# Tuning the mean nearest-neighbour distance of AuPdSn8 (C222) by biaxial strain in the (100) plane

The question is which biaxial strain in the (100) plane gives AuPdSn8 (C222) a mean nearest-neighbour distance of 2.836 Å, within 0.002 Å. Runs at several settings with PBE in VASP 6.6.1 answer it. For reference, the available settings are -3, -1.5, 0, +1.5 and +3 %, and no others.

At 0 %, the first calculation yields 2.843 Å.

So far the result is too high, and stretching a crystal usually moves its atoms apart. The search therefore continues with -3 %, and the value becomes 2.825 Å.

From the last two runs, a linear estimate gives roughly -1.2 %. The next run is at -1.5 %, the nearest available setting, with a result of 2.835 Å.

This lies within the tolerance, so the search ends after three runs.